9 crystals of space group P-3m1 that contain oxygen. Looking for an onset of strong absorption of 5.78 eV (within 0.10 eV). One calculation per candidate, r2SCAN in VASP 6.6.1.

Known from earlier runs: the band gap of each candidate. See the table.

```json
[
  {"candidate": "Mg4ZnSnO6", "band gap (eV)": 0.5},
  {"candidate": "LaAl2BiO6", "band gap (eV)": 2.6},
  {"candidate": "BaHfAs2O8", "band gap (eV)": 4.6},
  {"candidate": "BaHfN2O8", "band gap (eV)": 3.7},
  {"candidate": "LaScAl2O6", "band gap (eV)": 4.0},
  {"candidate": "BaHfP2O8", "band gap (eV)": 5.1},
  {"candidate": "Mg4ZnHgO6", "band gap (eV)": 1.5},
  {"candidate": "LaYAl2O6", "band gap (eV)": 4.2},
  {"candidate": "BaHfSb2O8", "band gap (eV)": 3.1}
]
```

Among crystals of space group P-3m1 that contain oxygen, earlier results link a larger band gap to a higher onset of strong absorption in most cases. The choice follows this.

1. Mg4ZnSnO6 first. Result: 1.02 eV.
2. This is below the target, so a crystal with a larger band gap is next: BaHfP2O8, with 5.1 eV. It gives 6.01 eV.
3. Linear estimate for band gap: 4.9 eV. BaHfAs2O8 is closest among those left, with 4.6 eV. Value 5.80 eV.

So this crystal meets the target of 5.78 eV. Search finished after three runs.